Calculations with revPBE+D3 in SIESTA 5.4.2 serve to find the strain along [110] under uniaxial stress that brings the transverse strain of AlSb (zinc blende) to 0.747 %, to within 0.080 %. Calculations are available only at -3, -1.5, +1.5 and +3 %, so the answer must be chosen from these settings.

The search begins at +3 % with a value of -0.771 %.
The value so far is too low. Since a crystal that is stretched in one direction usually shrinks across it, the next run uses +1.5 %, which gives -0.384 %.
A straight line through the last two runs reaches the target near -2.9 %. The nearest available setting, -3 %, gives 0.746 %.
With this result inside the tolerance, the search stops.